# On the biaxial strain in its plane required for a prescribed band gap of Ge2AsP (single layer)

The aim is to identify the biaxial strain in its plane for which Ge2AsP (single layer) exhibits a band gap of 0.99 eV within 0.03 eV. The calculations employ PBE as implemented in GPAW. In the present work, only the settings 0, +1.5, +3 and +4.5 % were accessible to calculation.

An initial calculation at 0 % yields 1.50 eV. A result that is too high at the outermost setting leaves only one direction open. The subsequent run therefore used +3 %, for which the value was 1.23 eV. A linear estimate from the last two runs gives about +5.7 %. The nearest setting that can be used is +4.5 %, yielding 1.00 eV. The value thus meets the target of 0.99 eV within the stated tolerance, and the search ends here after three runs.

A summary of all runs, arranged in the order in which they were made, is provided below.

```
strain (%)  band gap (eV)
0                    1.50
3                    1.23
4.5                  1.00
```